For ScSe (P-3m1), we seek the biaxial strain in the (0001) plane that brings the mean nearest-neighbour distance to 2.647 Å, allowing a deviation of 0.001 Å. The values come from VASP calculations with PBE+D3(BJ). Calculations are available at -2, -1, 0, +1 and +2 % and at no other settings.

Starting at 0 % gives a value of 2.654 Å. The value so far is too high. Since stretching a crystal usually moves its atoms apart, the next setting is −2 %, which gives 2.640 Å. Drawing a straight line through the two latest points, one expects the target at roughly −1.0 %. At −1 %, the nearest setting available, the calculation gives 2.647 Å. With 2.647 Å at −1 %, the target of 2.647 Å is reached within the tolerance. The search took three runs.